We run tblite with GFN1-xTB on BN (R3m) and change the biaxial strain in the (0001) plane until the maximum zone-centre phonon frequency without LO shift lands on 1256.77 cm⁻¹, within 9.00 cm⁻¹. We can only run calculations at -1, 0, +1 and +2 %, so those are the settings we have to work with.

Running first at +2 %, we get 1139.81 cm⁻¹.

Starting at an end of the range, we get a value that is too low. That leaves one direction to search in. 0 % comes next and gives 1254.86 cm⁻¹. We now hit 1256.77 cm⁻¹ within the tolerance, which finishes the search after two runs.